Searching crystals that contain copper for a chosen maximum zone-centre phonon frequency without LO shift

Here the question is which of 12 crystals that contain copper reaches a maximum zone-centre phonon frequency without LO shift of 259.08 cm⁻¹, within 20.00 cm⁻¹. We answer it by calculating one candidate after another with MACE-MPA-0+D3(BJ) in MACE 0.3.16.

The table below collects the mean nearest-neighbour distance of every candidate, taken from earlier calculations.

```
candidate     structure  mean nearest-neighbour distance (Å)
GaCuS2             R-3m                                 2.19
LiCu7O4            P2/m                                 1.83
AlInCu2O4          C2/m                                 1.90
NbCuO3              R-3                                 1.96
CuInS2             R-3m                                 2.24
KTiCuN2           P-4m2                                 2.17
CaCu2GeTe4          I-4                                 2.63
AlCuBr4            C2/m                                 2.52
Cu6Hg3As4S12         R3                                 2.31
CuAsPCl            P3m1                                 2.44
CuSbP2Se6            C2                                 2.31
CuAgSe             Cmcm                                 2.45
```

Among crystals that contain copper, a larger mean nearest-neighbour distance mostly goes with a lower maximum zone-centre phonon frequency without LO shift, as earlier results show. The search uses this to pick candidates.

We begin with NbCuO3 and obtain 674.71 cm⁻¹. The value lies above the target, and CuAgSe, with a larger mean nearest-neighbour distance of 2.45 Å, comes next. The calculation yields 238.78 cm⁻¹. A linear estimate calls for a mean nearest-neighbour distance of about 2.43 Å. The nearest candidate still untried is CuAsPCl, at 2.44 Å, and its result is 248.06 cm⁻¹. With this result, the search has found the crystal it looks for.